## Finding the share of Cd replaced by Zn that gives Cd8TeSe3S4 (Pm) the wanted volume per atom

Target: a volume per atom of 21.92 Å³ for Cd8TeSe3S4 (Pm), within 0.30 Å³, to be reached by adjusting the share of Cd replaced by Zn. Runs use PET-OMAD-S in UPET. The settings open to us are limited to 0, 12.5, 50, 87.5 and 100 %.

At 0 % the result is 27.06 Å³. Result too high at the extreme setting used first. Only one side is left to try, starting with 50 %: 24.11 Å³. A linear estimate from the last two runs points to about 87 %. The closest available setting, 87.5 %, gives 22.10 Å³. Target reached within the tolerance after three runs, so no further runs are needed.